# Solution: choosing among films that contain ruthenium by density of states near the Fermi level

We look among 9 films that contain ruthenium for one with a density of states near the Fermi level of 1.511 states/eV per atom, within 0.040 states/eV per atom. Each candidate is calculated separately with PBE in the unnamed code.

Earlier calculations give the mean nearest-neighbour distance of each candidate, as listed in the table below.

```json
[
  {"candidate": "CoNiRuGe6(11-20)", "crystal structure": "P3m1", "film": "8.1 Å", "mean nearest-neighbour distance (Å)": 2.4164},
  {"candidate": "LuRuB4(010)", "crystal structure": "Pbam", "film": "17.1 Å", "mean nearest-neighbour distance (Å)": 1.9563},
  {"candidate": "PtRu2(001)", "crystal structure": "Immm", "film": "8.3 Å", "mean nearest-neighbour distance (Å)": 2.6199},
  {"candidate": "Zr3TiRuW2Si2(010)", "crystal structure": "–", "film": "12 Å, Ti at the surface", "mean nearest-neighbour distance (Å)": 2.5825},
  {"candidate": "Ru4Si2GeSn(100)", "crystal structure": "–", "film": "10 Å, Sn at the surface", "mean nearest-neighbour distance (Å)": 2.4591},
  {"candidate": "Ni2PtRu(100)", "crystal structure": "–", "film": "9 Å, Ru at the surface", "mean nearest-neighbour distance (Å)": 2.5565},
  {"candidate": "IrRu2(001)", "crystal structure": "C2/m", "film": "18.7 Å", "mean nearest-neighbour distance (Å)": 2.6304},
  {"candidate": "RuBiO3(11-20)", "crystal structure": "R3c", "film": "5.8 Å", "mean nearest-neighbour distance (Å)": 2.0045},
  {"candidate": "VRuN(100)", "crystal structure": "I-4m2", "film": "4.0 Å", "mean nearest-neighbour distance (Å)": 1.9762}
]
```

For films that contain ruthenium, earlier results suggest a simple rule: a larger mean nearest-neighbour distance usually means a higher density of states near the Fermi level. We let this rule steer the search.

Our first candidate, PtRu2(001), gives 1.721 states/eV per atom.

That is too high, so the next candidate has a smaller mean nearest-neighbour distance: Ru4Si2GeSn(100), with 2.4591 Å. It gives 0.784 states/eV per atom.

Drawing a straight line through the last two results, we expect the target at a mean nearest-neighbour distance of roughly 2.5839 Å. We take Zr3TiRuW2Si2(010) (2.5825 Å) and obtain 0.895 states/eV per atom.

At this point the search has to stop. We were aiming for 1.511 states/eV per atom, and the rule we followed, together with what the calculations gave, narrows the mean nearest-neighbour distance to between 2.5825 Å and 2.6199 Å. No untried candidate sits in that interval. Of all three runs, the one for PtRu2(001) came nearest, at 1.721 states/eV per atom.